Finding a crystal with a wanted density of states near the Fermi level among crystals that contain hafnium

Among 9 crystals that contain hafnium, we want one with a density of states near the Fermi level of 1.133 states/eV per atom, accepting a deviation of up to 0.040 states/eV per atom. The candidates are run one by one with r2SCAN in GPAW. Earlier calculations already give the mean nearest-neighbour distance for every candidate. These values are collected here.

```
candidate          mean nearest-neighbour distance (Å)
HfTa2SiC4 (P3m1)                                 2.006
HfCrN2 (P-3m1)                                   2.176
HfRhSi (P-62m)                                   2.569
Hf4CdPt (C2/m)                                   2.929
HfVWC2 (R3m)                                     2.132
Hf3TaC4 (Pm-3m)                                  2.297
HfTaC2 (R-3m)                                    2.259
Hf2ZnPd (Heusler)                                2.865
HfIn (CsCl type)                                 3.035
```

Earlier results for crystals that contain hafnium show that those with a larger mean nearest-neighbour distance mostly have a higher density of states near the Fermi level. We use this to guide the choice of candidates.

1. For the first candidate, Hf3TaC4, the result is 0.162 states/eV per atom.
2. The target lies higher, so we went to a crystal with a larger mean nearest-neighbour distance: HfIn, at 3.035 Å, which gives 1.106 states/eV per atom.

This crystal meets the target within the tolerance, so no further candidates were needed after two runs.